### Finding the biaxial strain in the (010) plane that gives W3MoSe8 (Pmm2) a chosen band gap

Using GLLB-SC in GPAW, we search for the biaxial strain in the (010) plane at which the band gap of W3MoSe8 (Pmm2) comes to 1.04 eV, allowing a deviation of 0.03 eV. The geometries rest on PBE+D3(BJ), with which we relax each crystal before the calculations reported here. We can run the calculation only at 0, +1.5, +3 and +4.5 %.

A first calculation at 0 % returns 1.27 eV.

With the first run at the outermost setting and its value too high, all remaining settings lie on a single side. The calculation therefore continues with +3 %, which yields 1.04 eV. The result is close enough to the target of 1.04 eV, so no further run is needed.